The task is to find which of 9 crystals of space group P6_3/mmc that contain tellurium has a maximum zone-centre phonon frequency without LO shift of 207 cm⁻¹, within 3 cm⁻¹. We calculate the maximum zone-centre phonon frequency without LO shift for one candidate at a time with MACE-MPA-0 in MACE 0.3.16. For every candidate, the mean atomic mass is known beforehand and listed here.

| candidate | mean atomic mass (u) |
|---|---|
| KLiTe2 | 75 |
| RbGaTe2 | 103 |
| RbBiTe2 | 137 |
| RbLiTe2 | 87 |
| CsLiTe2 | 99 |
| NaAuTe | 116 |
| RbYTe2 | 107 |
| BaZrTe3 | 122 |
| RbAuTe2 | 134 |

Earlier results for crystals of space group P6_3/mmc that contain tellurium show that those with a higher mean atomic mass mostly have a lower maximum zone-centre phonon frequency without LO shift. We use this to guide the choice.

1. The search begins with RbGaTe2. Its maximum zone-centre phonon frequency without LO shift is 129 cm⁻¹.
2. We are below the target. The next crystal, KLiTe2, has a lower mean atomic mass (75 u) and gives 206 cm⁻¹.

Its value is close enough to 207 cm⁻¹, which makes it the crystal we wanted. The search took two runs.